## Screening of sheets that contain germanium for a set band gap

This search looks among 13 sheets that contain germanium for a band gap of 1.6 eV, within 0.1 eV, calculating one candidate at a time with r2SCAN+D3(BJ) in VASP. Values of the mean nearest-neighbour distance from earlier calculations are collected below for all candidates.

| candidate | form | mean nearest-neighbour distance (Å) |
|---|---|---|
| GeSnBi4Te8 | 2 layers | 3.0187 |
| GeSn3Se8 | 2 layers | 2.6471 |
| GeSnSe3S | single layer | 2.5407 |
| ZnGeCl6 | single layer | 2.3252 |
| GeSn2Te6 | single layer | 2.8759 |
| Ge3Sb2O9 | single layer | 1.7740 |
| Ge2CO2 | 3 layers | 1.8300 |
| CrGeTe3 | single layer | 2.5844 |
| GeSeS | 3 layers | 2.4647 |
| GeSn2S6 | single layer | 2.4573 |
| GeSn3S8 | 2 layers | 2.4996 |
| Si3GeC2O4 | single layer | 1.7177 |
| GeSn2Te4Se2 | single layer | 2.7585 |

Guiding the choice here is a trend from earlier results for sheets that contain germanium, in which a larger mean nearest-neighbour distance mostly comes with a smaller band gap. For the first candidate, GeSnBi4Te8, the result is 0.0 eV. CrGeTe3 follows, as its mean nearest-neighbour distance of 2.5844 Å is smaller and the last result was too low. The result is 0.7 eV. Since the result is too low, ZnGeCl6 is chosen for its smaller mean nearest-neighbour distance (2.3252 Å). It gives 3.1 eV. Drawing a straight line through the last two results points to a mean nearest-neighbour distance of about 2.4872 Å. GeSn3S8, with 2.4996 Å, is nearest among those left and gives 1.5 eV. This is within the tolerance of the target, so this crystal is the one sought.